Among 13 crystals of space group P3m1, I searched for one with a longitudinal speed of sound of 6.428 km/s, within 0.300 km/s. The calculations used PBE in VASP 6.6.1, one candidate per run. I looked up the volume per atom for each candidate in earlier calculations. The table below lists them.

| candidate | volume per atom (Å³) |
|---|---|
| AlGaB2N4 | 8.57 |
| GeSn | 30.10 |
| Cd3SeS2 | 27.29 |
| Si3Ge | 21.13 |
| Mg4TeSe2S | 27.59 |
| Al3SbAs2 | 25.70 |
| Zn2BeHgS4 | 20.21 |
| SiC2 | 9.00 |
| LuY2Ni3Sb3 | 21.14 |
| Be3HgSeS3 | 17.73 |
| ZnCd2Te2Se | 31.76 |
| Pb3TeSeS | 30.69 |
| Mg3ZnO4 | 12.25 |

Earlier results tell us something about crystals of space group P3m1. When the volume per atom is larger, the longitudinal speed of sound is mostly lower. I relied on that.

GeSn came first. Its longitudinal speed of sound is 3.795 km/s. This falls short. LuY2Ni3Sb3 has a smaller volume per atom, 21.14 Å³, so I tried it next. It gives 4.663 km/s. The value is too low. Next came Mg3ZnO4, with a smaller volume per atom of 12.25 Å³. That gives 7.287 km/s. A straight line through the last two points suggests a volume per atom of about 15.16 Å³. So I took Be3HgSeS3, at 17.73 Å³, the closest remaining match. That gives 4.995 km/s. I stopped the search after four runs without a match. We were aiming for 6.428 km/s. The results and the search rule put the wanted volume per atom between 12.25 Å³ and 17.73 Å³. No candidate left untried has a volume per atom in that window. The closest was Mg3ZnO4, with 7.287 km/s.